A search over the pressure for a given lattice parameter a of Ba2ZrTiO6 (P4/mmm)

We wanted to find the pressure at which the lattice parameter a of Ba2ZrTiO6 (P4/mmm) came to 4.0859 Å, within 0.0020 Å, and answered this with PBEsol calculations in GPAW 26.7.0. The available settings were 0, 1.5, 3, 4.5 and 6 GPa, and no calculations were made between or beyond them.

Starting at 4.5 GPa, we found 4.0624 Å. At this stage the value was too low. It is known that pressure usually shortens the lattice parameters. The search therefore continued with 1.5 GPa, and the result was 4.0850 Å. The value was within the tolerance of the target, which ended the search.